The question is at which pressure the maximum zone-centre phonon frequency without LO shift of Mg3ZnO4 (Pm-3m) reaches 570.41 cm⁻¹, within 4.00 cm⁻¹. I answered it with LDA calculations in the unnamed code. Runs are possible only at 0, 5, 10, 15 and 20 GPa.

The first run, at 0 GPa, gives 530.69 cm⁻¹. With the first run at the limit of the range giving a value that was too low, every remaining setting lies on one side of it. Next in line was 5 GPa, which gave 550.91 cm⁻¹.

A linear estimate through the last two runs gives about 9.8 GPa. 10 GPa is the nearest setting there, with 570.84 cm⁻¹. That is close enough to 570.41 cm⁻¹, so no further runs are needed.